# Progress on finding the biaxial strain in its plane that gives ZnCd2Cl6 (single layer) the wanted band gap

Our aim was to locate the biaxial strain in its plane at which ZnCd2Cl6 (single layer) has a band gap of 3.99 eV, allowing a deviation of 0.01 eV, and we did this through a series of LDA calculations in GPAW. Our runs are restricted to 0, +1.2, +2.4 and +3.6 %, which means any answer must come from among these points.

Our starting point was 0 %, where the calculation gave 4.07 eV. After the first run, made at an extreme of the range, came out too high, the direction of the search was fixed, and the following run at +2.4 % produced 3.99 eV. That is close enough to the target of 3.99 eV, and no further runs were needed.